Task: find which of 9 crystals of three elements has a formation energy of −3.488 eV/atom, within 0.030 eV/atom. The formation energy is calculated for one candidate at a time with r2SCAN in GPAW.

For guidance, the mean atomic mass of each candidate is known and tabulated here.

| candidate | structure | mean atomic mass (u) |
|---|---|---|
| ZrTiO4 | P2_12_12 | 34 |
| GaInSe3 | P6_3/mmc | 84 |
| GaInTe2 | I4/mcm | 110 |
| Ta2W3N5 | Cm | 98 |
| MgCuSn | half-Heusler | 69 |
| ScCuSn | half-Heusler | 76 |
| Nb3AsP2 | C2 | 69 |
| Ta3WN4 | Imm2 | 98 |
| Au4As5P | Cm | 119 |

Guiding rule, from earlier results for crystals of three elements: the mean atomic mass and the formation energy mostly rise together, so a higher mean atomic mass points to a higher formation energy.

1. GaInTe2 is calculated first and gives −0.364 eV/atom.
2. This is too high, so a crystal with a lower mean atomic mass is next: ZrTiO4, with 34 u. It gives −3.485 eV/atom.

That matches the target of −3.488 eV/atom, so this crystal is the one sought. The search is complete after two runs.